Biaxial strain in the (0001) plane needed for the target band gap of AlGa5As6 (P3m1)

We look for the biaxial strain in the (0001) plane at which AlGa5As6 (P3m1) has a band gap of 1.0 eV, within 0.1 eV. All runs use GLLB-SC in GPAW. Structures come from an earlier relaxation with PBEsol. Only the settings -2.4, -1.2, 0, +1.2 and +2.4 % are available for runs.

We start at 0 % and obtain 1.2 eV.

The value is too high. With one run the direction is unknown, so we try +1.2 %, which gives 0.9 eV.

That lies within tolerance of the target of 1.0 eV. The search ends after two runs.

By interpolation, the value would be exactly 1.0 eV at about +0.80 %.